Among 10 silicon-doped crystals, one with a maximum gap near the Fermi level of 3.8 eV, within 0.1 eV, is sought. Candidates are calculated one at a time with PBE in VASP 6.6.1. Earlier calculations give the distance to the site's neighbours of each candidate, as listed below.

| candidate | crystal structure | defect | mean distance to neighbours (Å) |
|---|---|---|---|
| Al2GaN3 | Cm | Si-doped, cell of 24 atoms | 1.80 |
| B2Te5 | I4/m | Si-doped, cell of 28 atoms | 2.56 |
| TiHgN2 | P3m1 | Si-doped, cell of 36 atoms | 2.50 |
| AlGa2AsP2 | P3m1 | Si-doped, cell of 24 atoms | 2.42 |
| C | diamond | Si-doped, cell of 54 atoms | 1.73 |
| YAl4GaN6 | Cm | Si-doped, cell of 24 atoms | 1.83 |
| ScAl3N4 | Pm-3m | Si-doped, cell of 32 atoms | 2.51 |
| GeO2 | P4_2/mnm | Si-doped, cell of 24 atoms | 1.83 |
| GaN | zinc blende | Si-doped, cell of 32 atoms | 1.80 |
| Ga4GeO8 | C2/m | Si-doped, cell of 26 atoms | 1.85 |

For silicon-doped crystals, earlier results show that the maximum gap near the Fermi level is mostly smaller when the distance to the site's neighbours is larger, so the next candidate is chosen with that in mind.

The first candidate is Si-doped YAl4GaN6, and its maximum gap near the Fermi level comes out as 2.4 eV. Since the value is too low, Si-doped C follows, with its smaller distance to the site's neighbours of 1.73 Å. The result is 3.8 eV. Its result matches the target of 3.8 eV within the tolerance, and the search stops after two runs.